The task is to find, among 10 crystals that contain magnesium, a crystal whose formation energy is −1.0655 eV/atom to within 0.0300 eV/atom. The formation energy is computed with PBE+D3 in SIESTA, one crystal after another.

The table lists the mean atomic mass of the candidates, which is known in advance.

| candidate | mean atomic mass (u) |
|---|---|
| MgZnAsF (P-6m2) | 46 |
| MgZnPF (P-6m2) | 35 |
| MgHgTeSe (R3m) | 108 |
| Mg4TeSe3 (P-43m) | 58 |
| MgSnO2 (P4mm) | 44 |
| Mg3HgTeS3 (Cm) | 62 |
| Mg8TeSeS6 (Pm) | 37 |
| MgZnGe2O6 (R3) | 33 |
| Mg4TeS3 (Pm) | 40 |
| Mg6TeSeS4 (R3) | 40 |

In earlier work on crystals that contain magnesium, crystals with a higher mean atomic mass mostly had a higher formation energy. We rely on this trend, within crystals that contain magnesium, to pick the next candidate.

The first candidate is MgZnGe2O6, and its formation energy comes out as −1.9924 eV/atom. With the value too low, the next choice is MgHgTeSe, which has a higher mean atomic mass of 108 u and gives −0.6640 eV/atom. The value exceeds the target. Next is Mg3HgTeS3, with a lower mean atomic mass, namely 62 u. The calculation gives −1.0838 eV/atom. We have found the crystal we were looking for, after three runs.